## Choosing the biaxial strain in the (001) plane that gives In2CdSnSb4 (Cm) a wanted mean nearest-neighbour distance

The task is to find the biaxial strain in the (001) plane that gives In2CdSnSb4 (Cm) a mean nearest-neighbour distance of 2.825 Å. The result may differ from the target by 0.001 Å. Each run uses PBEsol in CP2K. We can run calculations at the following settings only: -0.75, 0, +0.75 and +1.5 %.

The first run is at 0 %. It gives 2.833 Å. The current value is too high. From physics, stretching a crystal usually moves its atoms apart. The search therefore moves to −0.75 %. This run gives 2.825 Å. This value is close enough to 2.825 Å. The search ends after two runs.